Which of 11 crystals that contain boron has a density of 6.19 g/cm³, within 0.20 g/cm³? I calculate the density with PBE in VASP, one candidate at a time.

I start from the known mean atomic mass of the candidates, listed here.

| candidate | structure | mean atomic mass (u) |
|---|---|---|
| Zr2B | P4_2/mmc | 64.4 |
| Al3BAs2 | P4mm | 40.3 |
| Be4B2Se | P6/mmm | 19.5 |
| ZrB2 | cubic Laves | 37.6 |
| BAs | WC type | 42.9 |
| Si4BN3 | P1 | 20.6 |
| PbB2 | P6/mmm | 76.3 |
| B3P2 | R32 | 18.9 |
| LiBH3 | Imma | 4.2 |
| SiB4C | P6/mmm | 13.9 |
| B3F2 | P6_3/mmc | 14.1 |

Earlier results for crystals that contain boron show that those with a higher mean atomic mass mostly have a higher density. I use this to choose the next candidate.

For B3F2, the first candidate, the density comes out as 2.55 g/cm³. That is too low, so I take a crystal with a higher mean atomic mass next: Zr2B, whose mean atomic mass is 64.4 u. It gives 4.66 g/cm³. Since this falls short, the next candidate should have a higher mean atomic mass. I choose PbB2, at 76.3 u, and get 8.99 g/cm³. No untried candidate has a mean atomic mass in the window from 64.4 u to 76.3 u, which is where the results and the search rule point. I therefore end the search after three runs. The nearest value came from Zr2B: 4.66 g/cm³.